We wanted to find the strain along [100] under uniaxial stress at which the volume per atom of Sr2TaFeO6 (P4/mmm) came to 13.16 Å³, within 0.01 Å³, and answered this with MACE-MPA-0 calculations in MACE 0.3.16. Calculations were limited to the settings 0, +0.5, +1 and +1.5 %.

A first run was made at 0 %. It gave 13.13 Å³. The result so far was too low. Since stretching a crystal usually gives it more volume, the next run used +0.5 %, which gave 13.16 Å³. The value was within the tolerance of the target, which ended the search.